Target: a formation energy of −2.5153 eV/atom, within 0.1000 eV/atom. Candidates: 12 crystals that contain zirconium. Method: PBEsol in Quantum ESPRESSO 7.5, one crystal per run. Earlier calculations give the following values of mean nearest-neighbour distance for the candidates:

| candidate | structure | mean nearest-neighbour distance (Å) |
|---|---|---|
| Zr2Ru3MoSi3 | Amm2 | 2.515 |
| Zr2Hf3NO4 | R3m | 2.240 |
| KYZr2O6 | P4/mmm | 2.194 |
| Zr2Rh | I4/mcm | 2.777 |
| ZrHf3Ti2N6 | Pm | 2.177 |
| ZrSiSnC | Pmn2_1 | 2.234 |
| Zr3NbO8 | R-3m | 2.167 |
| ZrTa4C5 | R-3m | 2.229 |
| Zr3HfRu2N6 | P-3m1 | 2.168 |
| ZrSi2GeO8 | P3m1 | 1.675 |
| ZrHf2N2 | P2/m | 2.252 |
| Sr2ZrVO6 | P4/mmm | 2.103 |

We rely on a trend seen earlier for crystals that contain zirconium: where the mean nearest-neighbour distance is larger, the formation energy is mostly higher as well. This helps decide which candidate comes next.

The first candidate is ZrTa4C5, and its formation energy comes out at −0.7518 eV/atom. To bring the value down toward the target, we try a smaller mean nearest-neighbour distance. ZrSi2GeO8, at 1.675 Å, gives −2.5419 eV/atom. That meets the requirement, and this crystal is the one the search was after. The search took two runs.